**On the biaxial strain in the (111) plane at which Cs2AgBiCl6 (Fm-3m) attains a set density**

Target: a density of 4.095 g/cm³ for Cs2AgBiCl6 (Fm-3m), within 0.009 g/cm³, reached by adjusting the biaxial strain in the (111) plane. Each run is a PBE calculation in VASP 6.6.1. Calculations are possible at -3.6, -2.4, -1.2 and 0 % and at no other setting.

First, -2.4 % is tried, giving 4.120 g/cm³. So far the result is too high. It is known that stretching a crystal usually lowers its density. The next setting was therefore 0 %, which gave 4.032 g/cm³. A straight line through the last two runs reaches the target at about -1.7 %. The nearest available setting, -1.2 %, gives 4.076 g/cm³. No setting meets the target. The results for the neighbouring settings -2.4 % and -1.2 % bracket 4.095 g/cm³, yet both fall outside the tolerance. -1.2 % comes closest, at 4.076 g/cm³. A straight line between the two results reaches the target near -1.7 %.